Setting the strain along [11-20] under uniaxial stress to obtain a target volume per atom for Si4Ge (R3m)

Using LAMMPS 22 Jul 2025 and Tersoff, we look for the strain along [11-20] under uniaxial stress at which the calculated volume per atom of Si4Ge (R3m) equals 20.361 Å³, allowing a deviation of 0.020 Å³. Only -1.5, 0, +1.5 and +3 % are available as settings for the runs, and any answer must be chosen from among them.

A first run at 0 % gives a value of 20.518 Å³.

Since the value is too high and stretching a crystal usually gives it more volume, there is no need to test settings on the other side. The next run, at -1.5 %, produces 20.365 Å³. Since the value now falls within the tolerance, no further runs are needed, and the search finishes after two runs.